At which share of N replaced by C does the lattice parameter a of Zr3HfN4 (I4/mmm) reach 6.6360 Å within 0.0080 Å? Determined by calculations with PBE in Quantum ESPRESSO. Of all settings, only 0, 37.5, 50, 75 and 100 % can be used for runs.

First run at 37.5 % gives 6.5341 Å. The result is too low, but a single run does not give the direction. At 50 %: 6.5502 Å. Correct direction but too small a step. Run at 75 % gives 6.5953 Å. By a straight line through the last two runs, the target lies at about 98 %. Run at 100 %, the nearest available: 6.6371 Å. That matches 6.6360 Å within tolerance, and the search stops here, after four runs.